The task is to find, among 9 crystals that contain magnesium, one whose Young's modulus is 120 GPa within 5 GPa. The Young's modulus comes from SevenNet-0 calculations in SevenNet 0.13.0, run for one candidate at a time.

For each candidate, the formation energy from earlier calculations is as follows.

```
candidate       structure  formation energy (eV/atom)
MgZr2O5              Cmcm                     -3.1871
Mg5SnO6              C2/m                     -2.2835
Mg3HgSe2S2           P3m1                     -1.0113
LiMgBi       half-Heusler                     -0.2366
Mg3ZnSe4            Pm-3m                     -1.0144
Mg4CdO5              Immm                     -2.3395
Rb3NaMg4F12         Im-3m                     -3.2111
MgHg5Se3S3           P3m1                     -0.3644
MgZn5Cd2Se8          P3m1                     -0.7474
```

Earlier results for crystals that contain magnesium show that those with a higher formation energy mostly have a lower Young's modulus. That guides the choice of the next candidate.

First up is LiMgBi. Its Young's modulus comes out at 18 GPa. The last result lies below the target. Going to a lower formation energy, the choice is Mg4CdO5 with -2.3395 eV/atom, giving 185 GPa. The result is above the target, so I moved to a crystal with a higher formation energy, namely Mg3HgSe2S2 at -1.0113 eV/atom. It gives 41 GPa. To bring the value up, the next candidate has a lower formation energy: Mg5SnO6 (-2.2835 eV/atom). The result is 118 GPa. This is close enough to 120 GPa, and the search ends here after four runs.